We look among 13 crystals of space group I4/mmm for one with a density of 3.3 g/cm³, within 0.3 g/cm³. The density is calculated with r2SCAN in VASP 6.6.1, one candidate after another. The known values of the mean atomic mass for all candidates are collected in the table below.

```
candidate	mean atomic mass (u)
NbH	47.0
I	126.9
SrMg3O4	28.1
Te	127.6
Mo	96.0
CaFe2As2	60.3
BaRh2As2	98.6
SrMg2O3	30.7
LaZn2Re2	128.4
YOs2Si2	105.1
Yb2F	121.7
Li	6.9
Li2Rh	38.9
```

We know from earlier results that, within crystals of space group I4/mmm, a higher mean atomic mass usually comes with a higher density, and we let this guide the choice.

Starting with Li, we obtain a density of 0.6 g/cm³.

To raise the value, the next candidate is NbH, with a higher mean atomic mass, namely 47.0 u. Its result is 7.8 g/cm³.

A straight line through the last two results puts the target at a mean atomic mass of about 21.9 u. Of the candidates left, SrMg3O4 comes nearest, at 28.1 u, and it gives 4.0 g/cm³.

The search ends here without a match. Taken together, the results so far and the rule that guided the search place the wanted crystal at a mean atomic mass between 6.9 u and 28.1 u. However, none of the candidates still untried falls in that interval. The nearest result came from SrMg3O4, with 4.0 g/cm³.